Screening of crystals that contain oxygen for a chosen volume per atom

Among 16 crystals that contain oxygen, one with a volume per atom of 16.91 Å³ to within 0.40 Å³ was sought. Candidates were calculated one at a time with SevenNet-l3i5 in SevenNet 0.13.0.

Below, the candidates are listed together with their mean atomic mass, which is known beforehand.

```
candidate,mean atomic mass (u)
BaO (rock salt),76.7
HfZnIn2O6 (R-3),57.0
ZrSi2O6 (C2),27.0
SrSnB2O6 (R-3),32.4
Sr4As2O (I4/mmm),73.8
MgSc2O4 (R3m),25.5
Ta2O5 (Pmmn),63.1
LaYAl2O6 (Pm),37.8
ScAl2BiO6 (R3),40.4
La2ZnSiO6 (P4/mmm),46.7
Na2LiBiO4 (P-6m2),40.7
YCd4PO4 (P4/mmm),63.4
Mg2Zn3O5 (R3m),32.5
Ga2InBiO6 (P-3m1),55.9
Sr2AlBiO6 (Fm-3m),50.7
Rb3Ta2NbO9 (P-3m1),57.0
```

Among crystals that contain oxygen, a higher mean atomic mass has mostly gone with a larger volume per atom in earlier results, and the choice of candidates follows this trend. The first candidate is Ta2O5, with a calculated volume per atom of 14.17 Å³. Since the value falls short, a candidate with a higher mean atomic mass comes next. That is Sr4As2O (73.8 u), which gives 28.14 Å³. The linear estimate based on the last two results is a mean atomic mass of about 65.2 u. Of the candidates not yet calculated, YCd4PO4 (63.4 u) lies nearest and yields 16.94 Å³. The search thus ends with this crystal, which meets the target within the tolerance.